Target volume per atom for AlCuS2 (I-42d): search over strain along [001] under uniaxial stress

For AlCuS2 (I-42d), the strain along [001] under uniaxial stress giving a volume per atom of 18.439 Å³ within 0.006 Å³ is located by calculations with PET-MAD-S 1.6 in UPET 0.3.1. Calculations are available only at the following settings: 0, +1, +2 and +3 %.

Run 1 is made at 0 % and gives 18.364 Å³. It is known that stretching a crystal usually gives it more volume. As the value was too low, the search moved to +2 %, and the result was 18.441 Å³. This is within the tolerance, and the search was stopped after two runs. Between the runs, the interpolated setting for exactly 18.439 Å³ is about +1.95 %.